Question: at which biaxial strain in the (0001) plane does the band gap of Li2TiWF12 (R-3m) reach 2.29 eV, within 0.03 eV? Calculations with LDA in SIESTA answer it. The geometries come from a prior relaxation with PBE+D3(BJ). Only the settings -3, -1.5, 0, +1.5 and +3 % are available for runs.

A first run at 0 % yields 2.48 eV. Since the value is too high and the direction is not yet known, the next run is at −1.5 %. It gives 2.28 eV. This lies within the tolerance of the target, so no further run is needed. Total: two runs.